# Identification of a crystal with a specified mean nearest-neighbour distance among crystals of space group Imm2

Among 12 crystals of space group Imm2, a crystal with a mean nearest-neighbour distance of 2.2421 Å (tolerance 0.0300 Å) was sought. Each candidate was calculated in turn with r2SCAN in VASP.

The table below gives the known mean atomic mass for every candidate.

| candidate | mean atomic mass (u) |
|---|---|
| BiSbTe2Se | 132.98 |
| GaIn2SbP2 | 80.51 |
| Ga2Sb3AsN4 | 63.57 |
| Mg5Te2Se2S | 56.67 |
| GeSn5C4 | 71.42 |
| AuPd | 151.69 |
| Mg2Cd3O5 | 46.58 |
| Cs2Al2As2O7 | 44.74 |
| NaLaSn2O6 | 49.53 |
| Ti2W2CN | 81.57 |
| MgAl2Ga2CdO8 | 32.72 |
| Mg3Te2Se | 67.85 |

Earlier results for crystals of space group Imm2 showed that those with a higher mean atomic mass mostly had a larger mean nearest-neighbour distance. This trend was used to choose the next candidate. The initial candidate, Ga2Sb3AsN4, yielded a mean nearest-neighbour distance of 2.0802 Å. Since the value fell short of the target, GaIn2SbP2 was chosen for its higher mean atomic mass of 80.51 u. The result was 2.4781 Å. A straight-line estimate through the two latest results pointed to a mean atomic mass near 70.46 u. Among the candidates left, GeSn5C4 (71.42 u) was closest. Its result was 2.2382 Å. The requirement was met, and no further crystals were examined.